The aim was to find, among 11 crystals that contain titanium, a crystal whose formation energy is −0.62 eV/atom to within 0.10 eV/atom. Each candidate was calculated separately using SevenNet-0 in SevenNet. Each candidate's mean atomic mass, which was available beforehand, is given below.

```json
[
  {"candidate": "Ti2Se", "structure": "CdI2 type", "mean atomic mass (u)": 58.2},
  {"candidate": "HfTiSi2O8", "structure": "I-4", "mean atomic mass (u)": 34.2},
  {"candidate": "TiTaCu2", "structure": "P-6m2", "mean atomic mass (u)": 89.0},
  {"candidate": "KScTi2O6", "structure": "I-42m", "mean atomic mass (u)": 27.6},
  {"candidate": "Y2Ti2O7", "structure": "Fd-3m", "mean atomic mass (u)": 35.0},
  {"candidate": "NaTiAgO3", "structure": "C2/c", "mean atomic mass (u)": 37.8},
  {"candidate": "Zr2TiO6", "structure": "Immm", "mean atomic mass (u)": 36.3},
  {"candidate": "Sr2TiN2Cl2", "structure": "I4/mmm", "mean atomic mass (u)": 46.0},
  {"candidate": "ZrTiSi4", "structure": "C2/m", "mean atomic mass (u)": 41.9},
  {"candidate": "Ti2TaCo8W", "structure": "R3m", "mean atomic mass (u)": 77.7},
  {"candidate": "Ti6AlSn", "structure": "P-6m2", "mean atomic mass (u)": 54.1}
]
```

The choice of the next candidate is guided by earlier results for crystals that contain titanium, in which a higher mean atomic mass mostly coincided with a higher formation energy.

1. The first candidate is Y2Ti2O7, with a calculated formation energy of −3.36 eV/atom.
2. That is too low, so the next candidate should have a higher mean atomic mass: Ti2TaCo8W, at 77.7 u. It gave −0.26 eV/atom.
3. Since the result is above the target, I chose a crystal with a lower mean atomic mass, namely Ti2Se (58.2 u), which gave −0.72 eV/atom.

This crystal is therefore the one that was sought.